# Mean nearest-neighbour distance of Li2HfF6 (P-31m) as a function of pressure

At which pressure does the mean nearest-neighbour distance of Li2HfF6 (P-31m) come to 1.9575 Å, within a tolerance of 0.0060 Å? This is established through calculations with r2SCAN+SOC using the unnamed code. Only the settings 0, 3, 6 and 9 GPa are accessible to calculation.

At 0 GPa, the first run produces a value of 2.0057 Å. The result so far is too high. The relation that pressure usually brings the atoms closer together determines the side on which the search continues, and the calculation at 3 GPa yields 1.9708 Å.

Although the previous step moved toward the target, it fell short. The search continues further at 6 GPa, which yields 1.9430 Å. Although the results for the adjacent settings 3 GPa and 6 GPa enclose the target of 1.9575 Å, both lie outside the tolerance. Of the two, 3 GPa gives the closer value, 1.9708 Å. On a linear interpolation the target would be reached at about 4.4 GPa.